## Finding the biaxial strain in the (0001) plane that gives Al3AsP2 (P3m1) a chosen electronic permittivity

This section looks for the biaxial strain in the (0001) plane at which the electronic permittivity of Al3AsP2 (P3m1) comes to 8.73 (to within 0.01). The calculations use PBE in VASP 6.6.1. Runs are possible at 0, +0.8, +1.6 and +2.4 % and at no other settings.

At +1.6 %, the starting point, the result is 8.67.

This is below the target. With only one result, the direction is not yet known, so a second run at +0.8 % is needed. It yields 8.61.

From the last two runs, a linear estimate places the target near +2.40 %. The run at +2.4 %, the nearest available, yields 8.74.

Since this is close enough to 8.73, the search ends at this point.